**Screening crystals that contain sulfur by mean nearest-neighbour distance**

To find a mean nearest-neighbour distance of 2.3560 Å, within 0.0200 Å, among 11 crystals that contain sulfur, we evaluate the candidates one at a time with PET-OMat-S in UPET.

We already know the mean atomic mass of every candidate and list it below.

| candidate | mean atomic mass (u) |
|---|---|
| CdHg4S5 (I-4m2) | 107.5 |
| Mg2HgTe2S (P3m1) | 89.4 |
| MgBeCd2S4 (P3m1) | 48.3 |
| ZnGeCS (P3m1) | 45.5 |
| LiCdPS4 (I-4) | 39.8 |
| Tl2BiSbS4 (C2/m) | 108.5 |
| PtS (zinc blende) | 113.6 |
| MnSnS2 (C2/m) | 59.4 |
| NaAlHg2S4 (I-42m) | 72.4 |
| Sc2CdS4 (spinel) | 47.2 |
| CsAu3S2 (P-3m1) | 131.3 |

The choice follows a trend from earlier results for crystals that contain sulfur: those with a higher mean atomic mass mostly have a larger mean nearest-neighbour distance.

A calculation for LiCdPS4, the first candidate, yields 2.1904 Å. Too low, so we pick a crystal with a higher mean atomic mass. The choice is NaAlHg2S4, at 72.4 u, which gives 2.4134 Å. A linear estimate calls for a mean atomic mass of about 64.0 u. The nearest candidate still untried is MnSnS2, at 59.4 u, and its result is 2.6936 Å. The result for MnSnS2 moves away from the target, against the rule of thumb, so the mean atomic mass is not all that matters. The search goes on. To bring the result down, the next candidate is ZnGeCS, whose mean atomic mass of 45.5 u is lower. It gives 2.1112 Å. The last two results, joined by a straight line, reach the target at a mean atomic mass of about 51.3 u. Next comes MgBeCd2S4, the closest left at 48.3 u, which gives 2.3712 Å. The search therefore ends with this crystal, after five runs.